**Adjusting the biaxial strain in the (001) plane to obtain the required volume per atom in Sr2Ti2Sb2OF2 (I4/mmm)**

The aim is to find the biaxial strain in the (001) plane at which the volume per atom of Sr2Ti2Sb2OF2 (I4/mmm) reaches 20.188 Å³, to within 0.030 Å³. This is answered with optB88-vdW calculations in CP2K 2026.2. The available runs are restricted to -1, 0, +1 and +2 %.

At 0 %, the starting point, the result is 19.997 Å³.

It is known that stretching a crystal usually gives it more volume. With the present value too low, the search therefore moves to +2 %, which returns 20.338 Å³.

Fitting a straight line to the last two results puts the target at roughly +1.1 %. The closest setting that can be used is +1 %, and it gives 20.168 Å³.

With this the target of 20.188 Å³ is met to within tolerance, and no further runs are needed.